This section searches for the pressure that brings the volume per atom of GaB2AsN2 (P3m1) to 10.202 Å³, to within 0.020 Å³, using PBEsol calculations in VASP. Only the settings 0, 2.5, 5, 7.5 and 10 GPa are available for runs.

The result of the first run, at 0 GPa, is 10.333 Å³. Here the value is too high, and pressure lowers the volume per atom. This points to 2.5 GPa as the next setting, which yields 10.197 Å³. This is within the tolerance of the target, so the search ends after two runs.